Which of 12 crystals that contain lanthanum has a formation energy of −1.640 eV/atom, within 0.100 eV/atom? The formation energy is calculated for one candidate at a time with revTPSS in VASP 6.6.1. From earlier calculations, the candidates have the following mean nearest-neighbour distances.

```
candidate   structure  mean nearest-neighbour distance (Å)
LaYSb2         P4/mmm                                 3.17
LaZn3Si2       P6/mmm                                 2.65
LaAl2BiO6       I-42m                                 2.02
LaIr5          P6/mmm                                 2.71
LaScAl2O6        Imm2                                 1.97
LaLuO3           P3m1                                 2.27
LaScB2S6          R-3                                 2.01
LaScAl2O6       I-42m                                 1.98
KLaHf2O6       P4/mmm                                 2.21
La2CdS4        spinel                                 2.70
LaYAl2O6        I-42m                                 2.00
LaSn3      Cu3Au type                                 3.34
```

The choice is guided by earlier results for crystals that contain lanthanum, in which the formation energy is mostly higher where the mean nearest-neighbour distance is larger.

1. LaSn3 is taken first and gives −0.733 eV/atom.
2. The value is too high. LaYSb2 is calculated next, because its mean nearest-neighbour distance of 3.17 Å is smaller. The result is −1.245 eV/atom.
3. To lower the result, La2CdS4, with a smaller mean nearest-neighbour distance of 2.70 Å, is calculated next: −1.655 eV/atom.

This crystal meets the criterion, and the search concludes after three runs.